Among 14 crystals of space group I4/mmm, a crystal with a Young's modulus of 51.5 GPa is sought, within a tolerance of 10.0 GPa. Each candidate is calculated in turn, with PET-OMat-S in UPET.

The volume per atom of each candidate is known from earlier calculations and is listed below.

```
candidate    volume per atom (Å³)
BaAg2Se2                    25.61
Sn2Pb2Te3Se                 33.07
ScRe5Sn2C2                  14.83
Fe2CoPd                     12.69
Fe2Ni5Pd                    11.69
AlCuPd2                     13.93
Al8CoCu2Ru                  16.17
NiCuSn                      15.03
Co4Pd                       11.83
ThAl8Fe4                    15.00
PtRu4                       14.20
MnNi2Cu2                    11.64
GdHf2Ge2                    21.79
Hf2TiVN4                    10.67
```

For crystals of space group I4/mmm, previous results indicate that the Young's modulus is mostly lower when the volume per atom is larger. This is used to order the candidates.

Starting with Fe2CoPd, the result was 131.1 GPa.

Too high. Following the rule of thumb, Al8CoCu2Ru was chosen next for its larger volume per atom of 16.17 Å³, and it gave 84.1 GPa.

As the value is too high, the search moved to a larger volume per atom, choosing GdHf2Ge2 (21.79 Å³). The calculation gave 93.8 GPa.

For GdHf2Ge2, the result moved in the wrong direction. This shows that the volume per atom is not all that matters. The search continues with the remaining candidates. As the value is too high, the search moved to a larger volume per atom, choosing BaAg2Se2 (25.61 Å³). The calculation gave 46.6 GPa.

This identifies the crystal in question, and no further candidates were examined.